Using PBEsol in VASP 6.6.1, we look for the strain along [110] under uniaxial stress at which the transverse strain of Ba2ZrPbO6 (P4/mmm) equals 0.24 % to within 0.05 %. Only the settings -2, -1, +1 and +2 % can be computed, and the search is restricted to these values.

The search begins at -2 %, with a result of 0.55 %.

The result so far is too high, and a crystal that is stretched in one direction usually shrinks across it. On that basis the search continues with -1 %, which returns 0.27 %. The result lies within the tolerance, which completes the search after two runs.